It was to be found at which strain along [0001] under uniaxial stress the minimum direct gap of AlAgS2 (P3m1) comes to 1.62 eV, within 0.01 eV. For this, calculations were run with LDA in Elk 10.4.9. The calculations were done on structures that had previously been relaxed with PBEsol. Calculations are restricted to the settings -0.75, 0, +0.75 and +1.5 %, and no others can be run.

The search was started at 0 %, where 1.79 eV was obtained. Too high a value was obtained, and one run does not show which way to go. A second run at +1.5 % gave 1.62 eV. This agrees with the target of 1.62 eV within the tolerance. In total, two runs were made.